Goal: find among 11 crystals that contain germanium one with a minimum direct gap of 2.4 eV within 0.1 eV. Candidates are calculated one after another using r2SCAN+D3(BJ) in VASP. The mean nearest-neighbour distance of each candidate is known from earlier calculations. The table below lists them.

| candidate | mean nearest-neighbour distance (Å) |
|---|---|
| GeSnSe3S (P3m1) | 2.592 |
| In2Ge2O7 (Fd-3m) | 1.944 |
| Ge3SnO8 (Cmmm) | 1.905 |
| Mg4SiGe (R-3m) | 2.726 |
| MgGeN2 (Pna2_1) | 1.914 |
| Ge3Se2S4 (P-1) | 2.421 |
| GeBr4 (P2_1/c) | 2.281 |
| CsLaGe2O6 (P4/mmm) | 2.093 |
| GeO2 (rutile) | 1.885 |
| GePBr (P6_3mc) | 2.515 |
| GeSn3S8 (P2/m) | 2.500 |

Known trend for crystals that contain germanium: as mean nearest-neighbour distance rises, minimum direct gap mostly falls. The choice of candidates follows this.

The first candidate is GePBr. Its minimum direct gap comes out as 1.2 eV.

That is too low. Next comes a crystal with a smaller mean nearest-neighbour distance: CsLaGe2O6, at 2.093 Å. It gives 0.3 eV.

Unexpected: CsLaGe2O6 ends up further from the target. The mean nearest-neighbour distance is not the whole story. The search continues. Since the result is too low, we move to GeO2, whose mean nearest-neighbour distance of 1.885 Å is smaller. Its result is 2.4 eV.

This crystal fits. The search is complete after three runs.